## The mean nearest-neighbour distance of GaSb (zinc blende) as a function of share of Sb replaced by As, and where it meets the target

For GaSb (zinc blende), we look for the share of Sb replaced by As that brings the mean nearest-neighbour distance to 2.5024 Å, allowing a tolerance of 0.0090 Å. Each run is a calculation with LDA in GPAW 26.7.0. The calculations are limited to a fixed set of settings, namely 0, 25, 50, 75 and 100 %, and no values in between are available.

A first run at 25 % yields 2.5315 Å. That is too high, and from one run we cannot tell which way to go. So we try 75 % as well, which gives 2.4729 Å. A straight line through the last two runs reaches the target at about 50 %. The nearest available setting is 50 %, and it gives 2.5036 Å. This result is within the tolerance, so the search is finished.